### Identifying a crystal with a given ionisation energy among films with (001) faces

Which of the 16 films with (001) faces has an ionisation energy of 7.13 eV, within 0.10 eV? To answer this, candidates were calculated one after another with LDA in CP2K. Prior to these calculations, all structures were relaxed with PBE.

The band gap of each candidate, as obtained in earlier calculations, appears in the table below.

```
candidate	crystal structure	film	band gap (eV)
ScGaO3(001)	C2/m	17.6 Å	2.337
KIO4(001)	I4_1/a	9.7 Å	2.634
CaZnF4(001)	I4_1/a	5.6 Å	4.882
Al2O3(001)	C2/m	5.5 Å	2.845
ZrO2(001)	I4_1/amd	10.8 Å	2.963
Ti3S2O4(001)	–	9 Å, S at the surface	0.541
MgSiO3(001)	C2/m	22.2 Å	2.429
Na2SO4(001)	Fddd	6.2 Å	4.338
TiO2(001)	I4_1/amd	19.4 Å	1.268
La2SO6(001)	C2/c	4.0 Å	4.257
Sc5PN4(001)	I4/m	4.8 Å	0.432
SiGe6(001)	C2/m	9.2 Å, H-capped	0.765
GaInO3(001)	C2/m	17.9 Å	0.353
ZrTiO4(001)	P2/c	7.7 Å	2.331
Sc4InN5(001)	I4/m	9.1 Å	1.095
AlGaS3(001)	C2/m	13.8 Å	1.238
```

In previous work on films with (001) faces, crystals with a larger band gap were found for the most part to have a higher ionisation energy. This observation informed the order in which candidates were examined.

1. For the first candidate, Ti3S2O4(001), the calculation gave 6.21 eV.
2. Since the value was too low, TiO2(001) was calculated next, its band gap of 1.268 eV being larger. The result was 6.50 eV.
3. A straight line through the last two results places the target at a band gap of about 2.847 eV. Of the remaining candidates, Al2O3(001) (2.845 eV) comes closest, and it gave 6.87 eV.
4. Fitting a straight line to the last two results suggests a band gap of roughly 3.953 eV. La2SO6(001), at 4.257 eV, is the closest of the candidates left and gave 5.63 eV.
5. Against expectation, La2SO6(001) took the value further from the target. The band gap therefore does not determine the outcome on its own, and the search proceeded. To raise the value, a candidate with a larger band gap was selected. CaZnF4(001), with 4.882 eV, gave 8.59 eV.
6. Joining the last two results by a straight line gives a band gap of approximately 4.574 eV for the target. The candidate nearest to this, Na2SO4(001) (4.338 eV), returned 7.16 eV.

As the value lies within the tolerance, this is the crystal sought, found after six runs.